To find the pressure for which the lattice parameter a of PdPtSiGe (Pm) equals 5.66 Å within 0.01 Å, we run a series of PBEsol calculations in VASP 6.6.1. Runs are only possible at the following settings: 0, 2.5, 5 and 10 GPa.

At 10 GPa, the starting point, the result is 5.58 Å.

So far the value is too low. Since pressure usually shortens the lattice parameters, the next run moves to the side that this points to, with 2.5 GPa, and gives 5.66 Å.

This meets the tolerance, and the search ends here, having taken two runs in total.